The aim is to find the pressure at which the mean nearest-neighbour distance of K2OsBr2Cl4 (Imm2) reaches 2.5965 Å, within 0.0020 Å. This is determined by a series of PBEsol calculations in VASP. Within this study, a crystal can be evaluated at 0, 0.5, 1, 1.5 and 2 GPa only.

The search begins at 0 GPa, where the result is 2.6147 Å. So far the value is too high. It is known that pressure usually brings the atoms closer together. The search therefore moves to 0.5 GPa, and the result is 2.6051 Å.

Drawing a straight line through the two most recent points, one expects the target at roughly 0.95 GPa. The run at 1 GPa, the nearest available setting, gives 2.5967 Å. This is within the tolerance around the target, and no further runs are needed. The search required three runs in total.